### A target effective electron mass among crystals that contain barium

Among 9 crystals that contain barium, I look for one with an effective electron mass of 1.262 mₑ, allowing 0.020 mₑ either way. Each candidate is calculated separately with TASK in VASP 6.6.1. The crystal structures used here had already been relaxed with r2SCAN. Earlier calculations give the band gap of each candidate, listed in the table below.

```
candidate     structure  band gap (eV)
BaHfAl2O6        P4/mmm            3.1
BaSrSi     half-Heusler            0.9
BaGaBO4            Pnma            5.8
BaZrAl2O6        P4/mmm            2.6
BaCaW2S8            I-4            1.9
BaSrGe     half-Heusler            0.8
Ba2CuO2F           R-3m            3.2
BaTiAl2O6        P4/mmm            0.7
BaSrSn     half-Heusler            1.0
```

Within crystals that contain barium, the earlier data show that a larger band gap usually means a smaller effective electron mass. This guides which crystal I look at next.

I begin the search with BaSrGe and obtain an effective electron mass of 0.921 mₑ.

Too low, so the next candidate should have a smaller band gap. I pick BaTiAl2O6, with 0.7 eV, which gives 1.259 mₑ.

With this crystal I have found the one with 1.262 mₑ, after two runs in all.